We want the pressure at which Ru3Mo2 (P-3m1) has a mean nearest-neighbour distance of 2.6593 Å, give or take 0.0010 Å, and find it with r2SCAN in VASP. Only the settings 0, 2.5, 5 and 10 GPa are available for runs.

Starting at 10 GPa, the result is 2.6478 Å.

So far the result is too low, and we know that pressure usually brings the atoms closer together. That points to 5 GPa as the next setting. It gives 2.6597 Å.

The result lies within the tolerance, which ends the search after two runs.

Interpolated between the runs, the setting for exactly 2.6593 Å is about 5.17 GPa.